# Screening crystals of four elements for a target volume per atom

The question here is which of 11 crystals of four elements has a volume per atom of 14.9 Å³, within 0.2 Å³. The volume per atom is calculated one candidate at a time with PBEsol in VASP 6.6.1.

The following table lists the candidates together with their known mean atomic mass.

| candidate | mean atomic mass (u) |
|---|---|
| Ba3LiRuO6 (R-3c) | 56 |
| Sr2CuSbO6 (Fm-3m) | 46 |
| Ca2BiSbO6 (C2/m) | 51 |
| MgSi2GeN4 (I-4) | 26 |
| HfPbSO2 (P4/mmm) | 90 |
| Hf2TiWO8 (Pmmm) | 60 |
| SiGe2SnO8 (Pmmm) | 35 |
| FeRuBi2O6 (Cm) | 67 |
| Ga3InSb3P (Pm) | 90 |
| Mg2GeSnO4 (Cm) | 38 |
| ZrTaV2Si4 (Pmm2) | 61 |

Since earlier results for crystals of four elements show that a higher mean atomic mass mostly goes with a larger volume per atom, the mean atomic mass serves as a guide in this search. The search begins with Ca2BiSbO6. Its calculated volume per atom is 13.9 Å³. Since the value is too low, the next candidate is Ba3LiRuO6, with a higher mean atomic mass of 56 u. Its result is 15.1 Å³. Since this is within the tolerance of the target, no further crystals need to be examined.